**Identifying one of the films with (0001) faces with a specified band gap**

The task is to find which of 10 films with (0001) faces has a band gap of 2.62 eV, within 0.20 eV. The band gap is calculated for one candidate at a time with r2SCAN in VASP 6.6.1. From previous calculations, the following values of the mean nearest-neighbour distance are known for the candidates.

| candidate | crystal structure | film | mean nearest-neighbour distance (Å) |
|---|---|---|---|
| GeO2(0001) | P3_221 | 11.4 Å | 1.74 |
| Ge3N4(0001) | P6_3/m | 4.6 Å | 1.78 |
| Sn3N4(0001) | P6_3/m | 5.2 Å | 2.00 |
| NbSi2(0001) | P6_222 | 11.0 Å | 2.58 |
| BaSn3(0001) | P6_3/mmc | 8.1 Å | 3.19 |
| LuAl3(0001) | P6_3/mmc | 6.9 Å | 2.79 |
| LuOF(0001) | R-3m | 6.2 Å | 2.25 |
| Bi(0001) | R-3m | 3.9 Å | 3.08 |
| La2O3(0001) | P-3m1 | 6.2 Å | 2.42 |
| ZnAg3(0001) | P6_3/mmc | 4.6 Å | 2.79 |

Previous results for films with (0001) faces point to an opposing tendency, namely that a larger mean nearest-neighbour distance mostly accompanies a smaller band gap. This informs the choice. The first calculation, for ZnAg3(0001), yielded 0.00 eV. Too low. Following the rule of thumb, LuOF(0001) was chosen next for its smaller mean nearest-neighbour distance of 2.25 Å, and it gave 4.99 eV. The straight line through the two latest results met the target at a mean nearest-neighbour distance of about 2.51 Å, and NbSi2(0001), at 2.58 Å, was the nearest candidate left. It gave 0.00 eV. A linear estimate from the last two results placed the target at a mean nearest-neighbour distance of about 2.41 Å. The nearest candidate left was La2O3(0001) (2.42 Å), which gave 4.40 eV. The search ends here without a match. On the results so far and the rule that guided the search, the wanted crystal should have a mean nearest-neighbour distance between 2.42 Å and 2.58 Å, yet none of the untried candidates falls in that range. The closest result was that of La2O3(0001), at 4.40 eV.